At which biaxial strain in the (0001) plane does the mean nearest-neighbour distance of PtSe2 (CdI2 type) come to 2.5474 Å, within 0.0007 Å? Calculations with rev-vdW-DF2 in VASP 6.6.1 answer this. Runs are available only at the following settings: 0, +0.5, +1 and +1.5 %.

The first calculation is done at 0 % and comes out at 2.5391 Å.

Going to +1 % is the natural next step, because the value is too low and stretching a crystal usually moves its atoms apart. The run at +1 % gives 2.5477 Å. The result lies within the tolerance, and the search is finished.